A target band gap of 1.708 eV for SrTi2PbO6 (P4/mmm), within 0.008 eV, is approached by varying the pressure, with each run computed using r2SCAN in GPAW 26.7.0. The search was confined to the discrete settings 0, 5, 10 and 20 GPa.

An initial run at 0 GPa yields 1.863 eV.

The value from the first run at an extreme setting was found to be too high, which left settings on one side only. 5 GPa was taken next and gave 1.827 eV.

A straight line through the last two runs reaches the target at about 21.5 GPa. The nearest available setting, 20 GPa, gives 1.709 eV.

This result is within the tolerance, so the search was concluded.